This entry searches 10 crystals of space group Im-3m for a density of states near the Fermi level of 0.532 states/eV per atom within 0.020 states/eV per atom. Each candidate is calculated in turn with PBEsol in GPAW.

Known volume per atom of the candidates, from earlier calculations:

| candidate | volume per atom (Å³) |
|---|---|
| Ti3AlNi4 | 12.830 |
| Al5Co3 | 12.258 |
| Si3Bi | 20.428 |
| Ga3Ir4Si | 13.698 |
| Ti3Ru5 | 14.044 |
| FeMo7 | 14.839 |
| Fe7Ru | 11.533 |
| WMo7 | 15.356 |
| NiAu4 | 18.722 |
| Co3Cu5 | 11.070 |

In earlier results for crystals of space group Im-3m, those whose volume per atom is larger mostly have a lower density of states near the Fermi level. The selection follows this rule, restricted to crystals of space group Im-3m.

Starting with FeMo7, the calculated density of states near the Fermi level is 0.688 states/eV per atom.

The result exceeds the target. Next is WMo7, whose volume per atom is larger at 15.356 Å³, and it gives 0.558 states/eV per atom.

The next candidate, NiAu4, has a larger volume per atom of 18.722 Å³ and gives 0.702 states/eV per atom.

NiAu4 does not follow the rule of thumb, and the volume per atom evidently is not all that matters. The search goes on. The next candidate, Si3Bi, has a larger volume per atom of 20.428 Å³ and gives 0.541 states/eV per atom.

The value lies within the tolerance, so this crystal is the answer to the search.